Finding the thickness of a film with (010) faces at which Ga2In2SbAs3 (Cm) has the wanted ionisation energy

The question for Ga2In2SbAs3 (Cm) is at which thickness of a film with (010) faces its ionisation energy reaches 4.87 eV, within 0.01 eV. We answer it with PBEsol calculations in GPAW 26.7.0. The available settings are 4.2, 6.3, 8.5 and 10.6 Å, and any answer must come from this list.

A first run at 4.2 Å yields 5.07 eV. The first run already used the setting at the end of the range, and its value came out too high. Only settings on one side remain, so the next run used 8.5 Å, which gave 4.84 eV.

The target lies between the results at 4.2 Å and 8.5 Å, so the next run is at 6.3 Å, between the two. It gives 4.87 eV. The value is within the tolerance, and we stopped the search at this point, after three runs in total.